## Searching crystals of the NiAs type for a target basal-plane phonon-limited resistivity at 300 K

Below, 10 crystals of the NiAs type are examined one at a time until one has a basal-plane phonon-limited resistivity at 300 K within 2.0 μΩ cm of 52.3 μΩ cm. Each basal-plane phonon-limited resistivity at 300 K is calculated with PBEsol in the unnamed code. Earlier calculations provide the Drude plasma energy for all candidates. They are collected here.

| candidate | Drude plasma energy (eV) |
|---|---|
| PtSn | 7.285 |
| TiAs | 3.433 |
| PdSb | 6.770 |
| ScSe | 3.680 |
| LaH | 3.755 |
| PtSb | 6.479 |
| NiSb | 6.356 |
| PtTe | 7.202 |
| AlRh | 6.634 |
| NiS | 4.681 |

We rely on a trend seen in earlier results for crystals of the NiAs type. Those with a higher Drude plasma energy mostly have a lower basal-plane phonon-limited resistivity at 300 K.

The search begins with NiSb, and the result is 8.2 μΩ cm.

Too low. Moving to a lower Drude plasma energy, the search takes TiAs, at 3.433 eV, which returns 51.7 μΩ cm.

This crystal is the one the search was for. It took two runs to find it.